The aim here is a volume per atom of 11.025 Å³ for YSc2Ga3N6 (P3m1), accurate to 0.020 Å³, and the setting to vary is the pressure. All runs use SevenNet-0 in SevenNet 0.13.0. It is worth stating the constraint explicitly: the only settings available for runs are 0, 3, 6 and 9 GPa.

The first run, at 0 GPa, gives 11.183 Å³. The value so far is too high. Since pressure lowers the volume per atom, the next setting should lie on the side this indicates, and so we take 3 GPa, which gives 11.018 Å³. This is within the tolerance, and the search is complete after two runs. Interpolated between the runs, the exact value of 11.025 Å³ would lie near 2.87 GPa.